KTaO3 (cubic perovskite): biaxial strain in the (001) plane required for a given volume per atom

The aim was to find the biaxial strain in the (001) plane at which the volume per atom of KTaO3 (cubic perovskite) reached 13.028 Å³, within 0.040 Å³. This was determined by calculations with PBE in SIESTA 5.4.2. The runs were restricted to the following settings: -3.6, -2.4, -1.2 and 0 %.

A first calculation at −1.2 % yielded 12.751 Å³.

It was known that stretching a crystal usually gives it more volume. As the value was too low, 0 % was chosen next, and it gave 13.004 Å³.

The result lay within the tolerance around the target of 13.028 Å³, so no further run was made.